Which of the crystals that contain tantalum has the wanted longitudinal speed of sound

Among 11 crystals that contain tantalum, I look for one with a longitudinal speed of sound of 4.911 km/s, within 0.100 km/s, calculating one candidate at a time with PET-OMAD-S in UPET. The volume per atom of each candidate is known from earlier calculations and appears in the table below.

\begin{tabular}{lrr}
\hline
candidate & structure & volume per atom (Å³) \\
\hline
TaRuW2 & F-43m & 15.59 \\
Ta2NbAl2W3 & C2 & 16.07 \\
TaNb2B6 & R-3m & 9.08 \\
TaNbP2 & Pc & 15.51 \\
Ta2P3 & Pnma & 15.53 \\
TaNbTe5 & Pm & 34.51 \\
Ta4NbVN6 & P-6 & 10.91 \\
TaNbN2 & Pmm2 & 10.65 \\
TiTa2Si6 & C222 & 14.15 \\
TaNbRh6 & P4/mmm & 14.20 \\
Ta3Pt & Pm-3n & 16.88 \\
\hline
\end{tabular}

For crystals that contain tantalum, earlier results show the longitudinal speed of sound mostly falling as the volume per atom rises. I use this to pick the next candidate.

1. TaNbTe5 goes first, at 3.570 km/s.
2. Too low, so I move to a smaller volume per atom. Ta3Pt has 16.88 Å³ and comes out at 4.431 km/s.
3. Since the result lies below the target, I pick TiTa2Si6, whose volume per atom is smaller at 14.15 Å³. It gives 6.546 km/s.
4. A linear estimate places the target at a volume per atom near 16.26 Å³. Among the remaining crystals, Ta2NbAl2W3 with 16.07 Å³ is closest. It gives 4.845 km/s.

This meets the target 4.911 km/s within the tolerance, and the search ends with this crystal.